Which of 12 crystals that contain lithium has a minimum direct gap of 2.627 eV within 0.080 eV? To answer this, candidates were calculated one after another using vdW-DF-cx as implemented in SIESTA 5.4.2.

Earlier calculations provide the formation energy for every candidate. These values are collected in the following table.

\begin{tabular}{lr}
\hline
candidate & formation energy (eV/atom) \\
\hline
NaLi2As (Heusler) & -0.629 \\
Li2O (antifluorite) & -1.935 \\
NaLi2Sb (Heusler) & -0.612 \\
Li2HfWO6 (R3) & -2.784 \\
LiTaCu2Se4 (P-42m) & -0.576 \\
Li4AgF5 (I4/mmm) & -2.669 \\
LiTiAlPd (F-43m) & -0.555 \\
LiNbCl6 (R-3) & -1.679 \\
Li2WSnO6 (R3) & -2.154 \\
Li2TaSbO6 (R3) & -2.246 \\
LiHfAlPd (F-43m) & -0.570 \\
Li2ZnO2 (P2\_1/c) & -1.749 \\
\hline
\end{tabular}

For crystals that contain lithium, earlier calculations indicate that the minimum direct gap is mostly smaller where the formation energy is higher. This relation informed the order in which candidates were examined. Starting with NaLi2As, the calculated minimum direct gap is 1.503 eV. Being below the target, this result points to a lower formation energy. LiNbCl6, with -1.679 eV/atom, was therefore calculated next and gives 2.052 eV. The last two results, connected by a straight line, point to a formation energy of around -2.779 eV/atom. Of those remaining, Li2HfWO6 lies nearest at -2.784 eV/atom and yields 3.112 eV. A linear estimate from the two most recent results places the target near a formation energy of -2.278 eV/atom. The nearest remaining candidate is Li2TaSbO6, with -2.246 eV/atom, which yields 2.966 eV. Being above the target, this result points to a higher formation energy. Li2WSnO6, with -2.154 eV/atom, was therefore calculated next and gives 2.692 eV. Its value matches the target of 2.627 eV within the tolerance, so this is the crystal being looked for.